Using SevenNet-l3i5 in SevenNet 0.13.0, we calculate the Debye temperature of 10 crystals that contain oxygen one by one until one reaches 195.4 K within 10.0 K.

The following table lists the mean atomic mass, known beforehand for every candidate.

| candidate | mean atomic mass (u) |
|---|---|
| HfZnIn2O6 (R-3) | 56.95 |
| HfGeO4 (F-43m) | 52.52 |
| Na2BeO2 (I4/mmm) | 17.40 |
| AlGaPbO4 (Cc) | 52.56 |
| Mg4Zn3O7 (R-3m) | 28.95 |
| Bi8Te3SeO8 (C2/m) | 113.08 |
| LuSc2AlO6 (R3) | 38.79 |
| Al2PbB2O7 (R32) | 32.90 |
| BaSrZr2O6 (Pmn2_1) | 50.34 |
| MgAl4SnO8 (C2/m) | 27.07 |

Among crystals that contain oxygen, a higher mean atomic mass mostly goes with a lower Debye temperature, according to earlier results. The search uses this to pick the next candidate.

HfGeO4 comes first and gives 261.1 K. Since the value lies above the target, we choose a higher mean atomic mass and calculate HfZnIn2O6 (56.95 u), which gives 380.5 K. The rule of thumb fails for HfZnIn2O6, whose result moves away from the target, showing that the mean atomic mass does not settle everything. The search proceeds. Since the value lies above the target, we choose a higher mean atomic mass and calculate Bi8Te3SeO8 (113.08 u), which gives 199.6 K. The search therefore ends with this crystal after three runs.